This brief records a search for the pressure that brings the maximum atomic spin moment of BaHfTi2O6 (R32) to 0.533 μB, to within 0.006 μB, using PBE as implemented in SIESTA. The geometries were not optimised in these runs but taken from relaxations performed with PBEsol. Calculations are available only at the following settings: 0, 3, 6 and 9 GPa.

Starting at 0 GPa, the value obtained is 0.620 μB. An extreme setting was used for the first run, and the resulting value exceeded the target. The remaining settings all lie on one side of it. Of these, 3 GPa came next and gave 0.579 μB.

A straight line through the last two runs reaches the target at about 6.4 GPa. The nearest available setting, 6 GPa, gives 0.536 μB. With this result inside the tolerance, the search stops.

Table of all runs, listed in the order of execution:

| pressure (GPa) | max. spin moment of an atom (μB) |
|---|---|
| 0 | 0.620 |
| 3 | 0.579 |
| 6 | 0.536 |